# Looking through crystals of space group I4/mmm for a set density

Among 14 crystals of space group I4/mmm, we look for a density of 7.841 g/cm³, within 0.400 g/cm³. Calculations with PBEsol in VASP 6.6.1 handle one candidate at a time. Before any calculation, the mean atomic mass of every candidate is at hand:

```
candidate      mean atomic mass (u)
HgPd3                           130
Ba4ZrHfTi2O12                    55
Cu3Si                            55
Ca4Sb2O                          60
Ta2W                            182
LaYSi                            85
CaNi2Si2                         43
Ca2ZrO4                          34
FeCo4                            58
Rb4SrMgZn2F12                    41
Ba2Co2S2OF2                      57
TaNb2P3                          77
GaHg3                           168
NiPb2N2                         100
```

Earlier results for crystals of space group I4/mmm show a pattern. Those with a higher mean atomic mass mostly have a higher density. That helps steer the search.

Starting with Ba2Co2S2OF2, we get 5.596 g/cm³.

The result falls short. We turn to a crystal with a higher mean atomic mass: TaNb2P3, at 77 u. Its result is 8.029 g/cm³.

The result falls within the tolerance. This is the crystal the search set out to find.